Here 11 crystals that contain cadmium are screened for a formation energy of -1.472 eV/atom, with a tolerance of 0.030 eV/atom, by calculating one candidate after the other with PBE in VASP. Below are the candidates together with their mean atomic mass, which is known already.

| candidate | mean atomic mass (u) |
|---|---|
| CsYCd8 (C2/m) | 112.1 |
| Cd6Te3Se2S (C2) | 103.9 |
| Mg3Cd3Se5S (P3m1) | 69.8 |
| PrCd4Co (Pmma) | 108.2 |
| Zn2Ga2CdO6 (R3m) | 43.5 |
| ZnCd2HgSe2S2 (P3m1) | 89.1 |
| Lu3Cd8Ni3Pt (Fm-3m) | 119.7 |
| MgZn5Cd2Te8 (P3m1) | 99.8 |
| CaLa2CdAg4 (P4/mmm) | 107.7 |
| Mg3Cd3TeS5 (P31m) | 58.2 |
| ZnCd2Pt (Pmm2) | 121.3 |

Among crystals that contain cadmium, earlier results indicate that a higher mean atomic mass usually goes with a higher formation energy. That trend is used to guide the search.

1. Lu3Cd8Ni3Pt was calculated first and gives a formation energy of -0.269 eV/atom.
2. That is too high, so the next candidate should have a mean atomic mass that is lower: Zn2Ga2CdO6, with 43.5 u. It gives -1.473 eV/atom.

This is the one we were after, which ends the search after two runs.